**Dependence of the transverse strain of Pt2SiGe (Pmc2_1) on strain along [100] under uniaxial stress**

A target transverse strain of 0.6 % for Pt2SiGe (Pmc2_1), within 0.1 %, is approached by varying the strain along [100] under uniaxial stress, with each run computed using PBEsol in VASP 6.6.1. Runs could be performed at -1.6, -0.8, +0.8 and +1.6 % only.

The first run, at +0.8 %, gives -0.3 %. -1.6 % was tried next, because the value so far was too low and a crystal that is stretched in one direction usually shrinks across it. It gave 0.6 %. The tolerance is therefore satisfied, and the search was completed after two runs.